# A search of crystals that contain indium for a given band gap

Calculations with HSE06@PBE in GPAW are used to search 10 crystals that contain indium for one with a band gap of 3.46 eV, within 0.10 eV. Only one candidate is calculated at a time. All structures used here had been relaxed beforehand, with PBEsol. The search is guided by the mean atomic mass, which is known for each candidate and given in the table below.

```
candidate          mean atomic mass (u)
Al4InN5 (R-3m)                     29.3
InF3 (ReO3 type)                   43.0
Al2GaInSe6 (R3)                    71.2
In2SbCl (Pmn2_1)                   96.7
Al2InSbP2 (I-4m2)                  58.7
NaSrIn3P4 (P-43m)                  64.3
YAl2InN4 (Cm)                      39.2
LuGa2InO6 (P-3m1)                  52.5
LiZnInS2 (I-4m2)                   50.3
Ga2In3N5 (Cm)                      55.4
```

Earlier results for crystals that contain indium show a tendency for a higher mean atomic mass to go with a smaller band gap, and this tendency guides the search.

The search is begun with In2SbCl, for which 0.48 eV is obtained. A value below the target calls for a crystal with a lower mean atomic mass. The choice falls on NaSrIn3P4 (64.3 u), which yields 0.95 eV. Since the result falls short of the target, the next candidate should have a lower mean atomic mass. InF3 is chosen (43.0 u), and 6.05 eV is obtained. If the last two results are joined by a straight line, the target corresponds to a mean atomic mass of roughly 53.8 u. Among those not yet calculated, LuGa2InO6 (52.5 u) is nearest, and the result is 3.68 eV. A straight-line estimate gives a mean atomic mass of approximately 53.4 u for the target. Of the candidates left, Ga2In3N5 lies nearest, at 55.4 u, and a value of 1.12 eV is found. On the basis of the results obtained and the rule used to guide the search, the required crystal is expected to have a mean atomic mass between 52.5 u and 55.4 u. None of the candidates not yet calculated falls within this interval. The closest value found is that of LuGa2InO6, 3.68 eV, and the search is therefore ended after five runs.